I searched 12 crystals of three elements for a minimum optical phonon frequency of 51.3 cm⁻¹, allowing 5.0 cm⁻¹ either way, calculating one candidate at a time with PET-OMAD-S in UPET 0.3.1.

Earlier calculations give the volume per atom for all candidates. I list them below.

| candidate | volume per atom (Å³) |
|---|---|
| Zr2Nb3N5 (R-3m) | 10.97 |
| Al3NiCu2 (P4/mmm) | 12.46 |
| Pt4Si3Ge (Pm) | 15.19 |
| ScCuTe2 (R-3m) | 23.20 |
| HfTiC2 (Cm) | 11.14 |
| SrAg2Ge2 (I4/mmm) | 20.82 |
| HfWSi2 (P4/mmm) | 15.60 |
| Ti2MoN3 (P-3m1) | 9.46 |
| BaHgAs (P6_3/mmc) | 29.48 |
| TiPt2Si (Pmc2_1) | 14.91 |
| TaWB2 (R-3m) | 11.37 |
| LaY4Mg5 (P4/mmm) | 27.21 |

Earlier results show that, among crystals of three elements, a larger volume per atom mostly goes with a lower minimum optical phonon frequency. This guided which candidate I tried next.

First I calculated Zr2Nb3N5 and got 103.6 cm⁻¹. That is too high, so I moved to a crystal with a larger volume per atom: SrAg2Ge2, at 20.82 Å³. It gave 50.6 cm⁻¹. That matches the target of 51.3 cm⁻¹ within the tolerance, which makes this crystal the one sought. The search took two runs.